We search for the biaxial strain in the (100) plane that gives In3Au2PdSn6 (Cm) a density of 8.75 g/cm³ within 0.01 g/cm³. The density is calculated with PET-OMAD-S in UPET. Only the settings -1.5, -0.75, 0, +0.75 and +1.5 % are available for calculation.

Run 1 is at 0 % and gives 8.70 g/cm³.
The search has so far given a value that is too low. We used the fact that stretching a crystal usually lowers its density to choose the next setting. That setting is -1.5 %. The result is 8.78 g/cm³.
A straight line through the last two runs reaches the target at about -0.94 %. The nearest available setting is -0.75 %, which gives 8.74 g/cm³.
The target is met within the tolerance. The search ends with this run.